## Search over biaxial strain in the (0001) plane for a target density in Si3Ge (R3m)

Calculations with MACE-MPA-0 in MACE were used to determine at which biaxial strain in the (0001) plane the density of Si3Ge (R3m) comes to 3.204 g/cm³, within 0.010 g/cm³. Runs are available at -2.4, -1.2, 0, +1.2 and +2.4 % and at no other settings, which means the setting in question can only be one of these.

The first run, at 0 %, gives 3.090 g/cm³.

It is known that stretching a crystal usually lowers its density. With the current value too low, this pointed the search toward -2.4 %, and the run there gave 3.202 g/cm³.

This satisfies the tolerance, and the search is complete.